### Selecting from crystals that contain aluminium by band gap

Among 13 crystals that contain aluminium, we look for a band gap of 1.3 eV within 0.2 eV, computing each candidate with r2SCAN+D3(BJ)-ATM in the unnamed plane-wave code.

The following table gives the volume per atom of the candidates, as obtained in earlier calculations.

| candidate | structure | volume per atom (Å³) |
|---|---|---|
| AlAgSe2 | P6_3/mmc | 22.8 |
| AlN | rock salt | 8.2 |
| AlBAs2 | P3m1 | 18.0 |
| ScAlO3 | R-3c | 9.4 |
| AlInAs2 | P3m1 | 25.3 |
| AlAgS2 | P6_3/mmc | 19.4 |
| GaAlAs2 | P3m1 | 22.6 |
| AlAgO2 | P6_3/mmc | 10.9 |
| KAlO2 | P4_12_12 | 14.5 |
| LaAlO3 | R-3c | 10.8 |
| AlP | zinc blende | 20.4 |
| LiAlO2 | P4_12_12 | 10.3 |
| NaAlO2 | P4_12_12 | 12.3 |

Among crystals that contain aluminium, a larger volume per atom has mostly gone together with a smaller band gap in earlier results, and the search makes use of this.

For LiAlO2, the first candidate, we obtain a band gap of 5.6 eV.

This is too high, so we take a crystal with a larger volume per atom next: AlAgSe2, whose volume per atom is 22.8 Å³. It gives 1.3 eV.

That is within the tolerance, so the search has found its crystal.